Finding a crystal with a target effective hole mass among crystals of space group I-42m

I ask which of 12 crystals of space group I-42m has an effective hole mass of 0.951 mₑ, within 0.070 mₑ, and calculate the effective hole mass one candidate at a time with r2SCAN in VASP 6.6.1. From earlier calculations, I have the following values of band gap for the candidates.

```
candidate,band gap (eV)
LaAl2SbO6,2.081
GaCd2CuS4,0.984
Ga3InN4,1.356
Ga3InP4,1.779
Hf2TiSnO8,2.734
MgAl2Se4,2.690
Li2AgPSe4,1.650
Na2SrSiS4,3.564
K6ZnCdH10,4.061
B4SbP3,1.167
In4As3P,0.311
Zn3CdO4,0.689
```

For crystals of space group I-42m, earlier results indicate that the effective hole mass is mostly larger where the band gap is larger. This guides my choice.

1. In4As3P is calculated first and gives 0.060 mₑ.
2. The result falls short of the target. I therefore choose Ga3InP4, whose band gap is larger at 1.779 eV, and obtain 0.220 mₑ.
3. Too low. A crystal with a larger band gap comes next, namely Hf2TiSnO8 at 2.734 eV, which gives 1.950 mₑ.
4. A linear estimate from the last two points gives a band gap of about 2.183 eV. I therefore calculate LaAl2SbO6, with 2.081 eV the closest remaining, and get 0.971 mₑ.

This crystal matches the target of 0.951 mₑ within the tolerance, so it is the one I was looking for. The search took four runs.